Using LDA in GPAW 26.7.0, we calculate the band gap of 12 crystals that contain magnesium one at a time until we find one that reaches 4.84 eV within 0.06 eV. The geometries entering these calculations come from a prior relaxation with r2SCAN+rVV10.

As a guide, the following table gives the known mean atomic mass of each candidate.

| candidate | structure | mean atomic mass (u) |
|---|---|---|
| MgSnO2 | P4mm | 43.75 |
| Mg2CdGeS4 | Cm | 45.24 |
| MgSnSe2 | P4/nmm | 75.24 |
| MgGe4SnO6 | Pmm2 | 44.13 |
| MgSnP2S6 | C2 | 39.73 |
| MgPbS2 | P3m1 | 73.91 |
| MgO | rock salt | 20.15 |
| MgSnTeSe | P-6m2 | 87.40 |
| MgCdO2 | P4/nmm | 42.18 |
| MgZrGe2O5 | P3m1 | 37.86 |
| MgGeSn4O6 | Pmm2 | 55.65 |
| MgGe3Sn2O6 | Pmm2 | 47.97 |

Among crystals that contain magnesium, a higher mean atomic mass has mostly gone together with a smaller band gap in earlier results. We use this trend to decide which candidate to try next. For the first candidate, MgSnTeSe, the band gap comes to 0.00 eV. To raise the result, a candidate with a lower mean atomic mass is selected: MgO (20.15 u), giving 4.85 eV. That falls within the tolerance, so the search ends here with this crystal after two runs.